Screening crystals that contain tin for a target band gap

Among 13 crystals that contain tin, we seek one with a band gap of 0.85 eV (within 0.20 eV). Candidates are calculated singly, with G0W0@PBE in ABINIT 10.8.3, until one meets this. All structures had first been relaxed with PBE, and the calculations were then done on them. The table below gives the mean atomic mass of each candidate, which is known in advance.

```
candidate	mean atomic mass (u)
GeSnO3 (Amm2)	47.87
SnSiO4 (F-43m)	35.13
RbSnIBr2 (P4/mmm)	98.18
ZrSnO4 (Cmmm)	45.66
Li2SnN2 (P-3m1)	32.12
CsSnI2Cl (P4/mmm)	108.17
RbSnBr3 (cubic perovskite)	88.78
SnSiO4 (Cmmm)	35.13
CaGaSnH (P3m1)	57.38
SnO2 (Fd-3m)	50.24
ZnSn2SeS2 (P3m1)	74.32
SnCO4 (I-4)	32.45
SnO2 (P4_2/mnm)	50.24
```

For crystals that contain tin, previous results indicate that the band gap is mostly smaller where the mean atomic mass is higher. The search makes use of this when choosing the next crystal.

We start with SnCO4. Its band gap is 4.69 eV. The result is above the target. We therefore move to a higher mean atomic mass and take RbSnIBr2 (98.18 u), which gives 0.88 eV. Since this agrees with 0.85 eV, the crystal sought has been found, after two runs.